For Si3GeO8 (Cmmm), the biaxial strain in the (010) plane is sought at which the band gap equals 4.3 eV to within 0.1 eV. The runs were made in the unnamed code with PBE. Calculations can be carried out only at the following settings: -3, -1.5, 0, +1.5 and +3 %.

A first run was made at +1.5 %, giving 3.2 eV. The result is too low. Since one run does not show which way to go, a second run was made at +3 %, giving 2.9 eV.

A linear estimate from the last two runs places the target near −4.0 %. The closest available setting is −3 %, where 4.2 eV was obtained. As the target is reached within the tolerance, the search is stopped. Three runs were made in all.